The goal is to find, among 12 crystals that contain sulfur, one with a minimum direct gap of 0.459 eV ± 0.070 eV. Each candidate is calculated with PBEsol in VASP 6.6.1. All calculations start from structures relaxed with PBE. The mean atomic mass is available for each candidate beforehand:

```
candidate	mean atomic mass (u)
Ag2GeS3 (Cc)	64.1
HgS (P3_221)	116.3
Ca2SnS4 (Ama2)	46.7
Zr3HfS8 (I-42m)	59.1
HfSn3S8 (R-3m)	65.9
SnPb4Se3S2 (R-3m)	124.9
NaS (P-62m)	27.5
Zn3Se2S (Cmcm)	64.4
Cd3SeS2 (P3m1)	80.1
LiPS3 (C2/m)	26.8
Cd3TeSeS (Imm2)	96.0
NbVS5 (Pmn2_1)	43.4
```

Earlier results for crystals that contain sulfur show that those with a higher mean atomic mass mostly have a smaller minimum direct gap. This guides the choice of the next candidate.

1. The first candidate is LiPS3, with a minimum direct gap of 2.056 eV.
2. That is too high, so a crystal with a higher mean atomic mass comes next: Cd3TeSeS, with a mean atomic mass of 96.0 u. It gives 0.318 eV.
3. A linear estimate from the last two results points to a mean atomic mass near 90.4 u. The closest remaining candidate is Cd3SeS2, at 80.1 u, with a result of 0.480 eV.

The search therefore ends here, with this crystal as the one sought.